I want the volume per atom of SrNbSeO2 (P4/mmm) to come to 16.537 Å³, within 0.100 Å³, and I search for the pressure that achieves this with PET-MAD-S 1.6 calculations in UPET 0.3.1. I can only run the calculations at 0, 5, 10 and 15 GPa, so the answer must be picked from these settings.

The first calculation is at 0 GPa. It gives 17.473 Å³.
The current result is too high. I use the fact that pressure lowers the volume per atom to choose the side, and run 10 GPa. The result is 16.303 Å³.
The runs at 0 GPa and 10 GPa lie on either side of the target. I pick 5 GPa between them and get 16.828 Å³.
The search ends without a match. The target of 16.537 Å³ lies between the results for 5 GPa and 10 GPa, which are neighbours, yet both miss the tolerance. I report 10 GPa as the closest, with 16.303 Å³. Interpolating linearly between the two gives about 7.8 GPa.